To find a crystal among 16 crystals that contain zinc whose effective electron mass is 0.403 mₑ, within 0.010 mₑ, we run SCAN calculations in VASP for one candidate at a time. All structures were first relaxed with PBEsol and then used as they were. We begin from the minimum direct gap of each candidate, known from earlier calculations and shown in the table below.

| candidate | minimum direct gap (eV) |
|---|---|
| MgZn3Se4 (Cm) | 2.058 |
| MgZnGe2O4 (P3m1) | 0.993 |
| Zn3Cd2SeS4 (R3m) | 1.260 |
| ZnCd3Se4 (P3m1) | 1.088 |
| Zn3Se2S (Imm2) | 2.044 |
| HfZnO3 (R3c) | 4.157 |
| MgZnO2 (Pmn2_1) | 2.303 |
| MgZn3O4 (Amm2) | 1.681 |
| ZnGa2Se4 (I-4) | 1.939 |
| Mg3Zn2O5 (R-3m) | 3.031 |
| Zn3N2O8 (P2_1/c) | 4.102 |
| ZnAlInO4 (R3m) | 2.309 |
| Mg2ZnO3 (P-3m1) | 3.875 |
| Zn4CdS5 (R3m) | 2.126 |
| Zn5TeSe2S2 (I-4m2) | 1.618 |
| MgZn4Te2Se3 (R3m) | 1.198 |

Earlier results for crystals that contain zinc show that those with a larger minimum direct gap mostly have a larger effective electron mass. This guides the choice of the next candidate.

1. We begin with Mg2ZnO3, which gives 0.332 mₑ.
2. This is too low, so we turn to a crystal with a larger minimum direct gap: HfZnO3, with 4.157 eV. It gives 0.403 mₑ.

The result agrees with 0.403 mₑ within the tolerance, so this is the crystal that was sought.